For AuSi4 (Ccce), I look for the pressure at which the lattice parameter a comes to 5.44 Å, within 0.01 Å, using PET-OMat-S in UPET. Keep in mind that the setup allows 0, 2.5, 5 and 10 GPa and nothing else.

The first run, at 2.5 GPa, gives 5.55 Å. The value so far is too high. Since pressure usually shortens the lattice parameters, I move to 5 GPa, which gives 5.51 Å.

From the last two runs, a linear estimate gives about 9.4 GPa. The nearest available setting is 10 GPa, and there I get 5.44 Å. That result is close enough to 5.44 Å, and the search ends after three runs.